Using PBE+D3(BJ) in Quantum ESPRESSO 7.5, we look for the biaxial strain in the (100) plane at which the Poisson's ratio of SiS2 (Ibam) equals 0.2970 to within 0.0009. Keep in mind that calculations can be run only at -2.4, -1.2, 0, +1.2 and +2.4 %, so the answer has to be one of these settings.

Our starting point is 0 %, which gives 0.3046. The value is above the target. With only one point we cannot tell the direction, so we try +2.4 % next and get 0.2884. Drawing a straight line through the last two results, we expect the target at about +1.1 %. The nearest setting we can use is +1.2 %, and it gives 0.2965. The result lies within the tolerance, which completes the search after three runs.

Below, the same runs are set out in a single table, in the order in which they were carried out.

<table>
<tr><th>strain (%)</th><th>Poisson's ratio</th></tr>
<tr><td>0</td><td>0.3046</td></tr>
<tr><td>2.4</td><td>0.2884</td></tr>
<tr><td>1.2</td><td>0.2965</td></tr>
</table>